## Tuning the lattice parameter c of Mg2TeS (P3m1) by share of Mg replaced by Zn

For Mg2TeS (P3m1), the share of Mg replaced by Zn that gives a lattice parameter c of 6.82 Å, within 0.02 Å, is sought with vdW-DF-C09 calculations in SIESTA. Only the settings 0, 33.3, 66.7, 83.3 and 100 % are available for runs.

The search starts at 33.3 % and gets 6.87 Å. One run cannot tell which way lowers the value. A run at 66.7 % gives 6.76 Å. The search ends without a match. The target of 6.82 Å falls between the results for 33.3 % and 66.7 %, both outside tolerance. 33.3 % comes closest with 6.87 Å, and linear interpolation puts the target at about 48 %.